The goal is a crystal with a maximum zone-centre phonon frequency without LO shift of 146.4 cm⁻¹, within 20.0 cm⁻¹, from a pool of 10 crystals that contain bromine. Calculations with PBEsol, run in VASP 6.6.1, check the candidates one by one. Earlier calculations supply one number per candidate, the volume per atom:

```
candidate	volume per atom (Å³)
SrCdAsBr (Pmm2)	29.7
Rb2Li2Br2O (I4/mmm)	23.5
Co2BrN (P-4m2)	13.6
LaBr3 (P6_3/m)	30.2
BaBrF (P4/nmm)	24.9
KBrO3 (R3m)	16.6
KBa2BrO6 (Fm-3m)	14.8
KBrO3 (P2_1/m)	18.4
K3Br2Cl (P-6m2)	33.6
SrBrF (P4/nmm)	21.3
```

The search is guided by earlier results for crystals that contain bromine, in which a larger volume per atom usually came with a lower maximum zone-centre phonon frequency without LO shift.

The first candidate is SrCdAsBr, with a maximum zone-centre phonon frequency without LO shift of 217.4 cm⁻¹.

Since the result is too high, the search turns to LaBr3, whose volume per atom is larger at 30.2 Å³. Its result is 156.3 cm⁻¹.

This is the crystal the search was looking for, found after two runs.